Among 10 crystals that contain silicon, find one with a bulk modulus of 138.93 GPa (tolerance 6.00 GPa). Calculations: PET-OMAD-S in UPET, one candidate per run. Each candidate's volume per atom, from earlier calculations:

\begin{tabular}{lr}
\hline
candidate & volume per atom (Å³) \\
\hline
TaW3Si8 (P2/m) & 13.61 \\
V2Ru3MoSi3 (Amm2) & 13.44 \\
WMo2Si5Ge (Cm) & 13.56 \\
TiRu4Si3 (Im-3m) & 12.63 \\
Si10GeSn4C (Pm) & 21.94 \\
SiGe5 (I-4m2) & 22.23 \\
HfW2Si6 (C222) & 14.05 \\
YAl2Si2 (P-3m1) & 19.59 \\
ScVSiGe (P2\_1) & 15.55 \\
TcSi (P2\_13) & 13.21 \\
\hline
\end{tabular}

The choice uses a trend from earlier results for crystals that contain silicon: where the volume per atom is larger, the bulk modulus is mostly lower. First candidate WMo2Si5Ge, result 201.04 GPa. Above the target. A larger volume per atom is tried with ScVSiGe (15.55 Å³), which gives 127.11 GPa. Too low. A smaller volume per atom should help, so the next candidate is HfW2Si6, with a volume per atom of 14.05 Å³. It gives 185.82 GPa. Short answer: no hit. If the results so far and the search rule hold, the wanted crystal should have its volume per atom between 14.05 Å³ and 15.55 Å³, and the untried candidates all lie outside that range. Closest result: ScVSiGe with 127.11 GPa.